At which pressure does the volume per atom of ScS (rock salt) come to 17.20 Å³, within 0.06 Å³? This is determined with PW91 in Quantum ESPRESSO. Computations were restricted to 0, 2, 4 and 8 GPa.

A first run at 2 GPa gives 17.38 Å³. The value so far is too high. Since pressure lowers the volume per atom, the next setting is 8 GPa, which gives 16.54 Å³. A straight line through the last two runs reaches the target at about 3.3 GPa. The nearest available setting, 4 GPa, gives 17.08 Å³. The target of 17.20 Å³ falls between the results for 2 GPa and 4 GPa, two adjacent settings, and no available setting reaches it within tolerance. The closest run is 4 GPa, giving 17.08 Å³. Straight-line interpolation puts the target at roughly 3.2 GPa.